We search for the biaxial strain in the (0001) plane at which the minimum direct gap of Na5BrCl4 (R-3m) equals 4.06 eV within 0.01 eV, using LDA in CP2K 2026.2. Runs can only be done at -2.4, -1.2, 0, +1.2 and +2.4 %. Nothing in between is available.

The search begins at +1.2 %, with a result of 4.13 eV. Too high so far, and one run alone gives no direction. At +2.4 %, the second run yields 4.15 eV. A straight line through the last two runs reaches the target at about -3.0 %. The nearest available setting is -2.4 %, which gives 4.00 eV. A straight line through the two latest runs crosses the target at about -0.5 %. The run at 0 %, nearest to this, gives 4.11 eV. The linear estimate from the last two runs puts the target near -1.1 %. We run at -1.2 %, the closest setting, and obtain 4.06 eV. This lies within the tolerance, and the search ends.